We have 9 crystals of space group R-3m, and we want the one whose maximum zone-centre phonon frequency without LO shift comes to 399.9 cm⁻¹, give or take 10.0 cm⁻¹. Each candidate gets its own PBEsol calculation in the unnamed code. We start from what earlier calculations tell us about the volume per atom of each candidate:

```
candidate,volume per atom (Å³)
KBiO2,17.187
Y2CO,14.887
MgSn3C4N8,14.484
La2Ag17,19.082
ZrNiSi4,15.411
ZnPbSe2,22.955
ZrTaSi2,17.735
Ag6Au7,17.975
BaCaO2,24.322
```

Among crystals of space group R-3m, earlier results show that a larger volume per atom mostly comes with a lower maximum zone-centre phonon frequency without LO shift. This guides which candidate we try next.

We begin with Y2CO. The calculation gives 562.8 cm⁻¹. Too high. ZrNiSi4, whose volume per atom is 15.411 Å³, is larger in volume per atom and gives 417.2 cm⁻¹. The result exceeds the target, so a larger volume per atom is needed. KBiO2 has 17.187 Å³ and gives 395.1 cm⁻¹. This is the one, so we stop the search here.